For Pd2Pt2Si3Ge (Pm), which biaxial strain in the (001) plane gives an in-plane stress of 4.09 GPa within 0.40 GPa? Calculations with PBE in CP2K 2026.2 decide. Runs can be made only at -2, -1, +1 and +2 %.

The first run is at +1 % and gives 2.09 GPa. The value so far is too low. Since more stretching needs more tensile stress, the next setting is +2 %, on the side this indicates. It gives 4.03 GPa. This is close enough to the target, and the search ends here after two runs.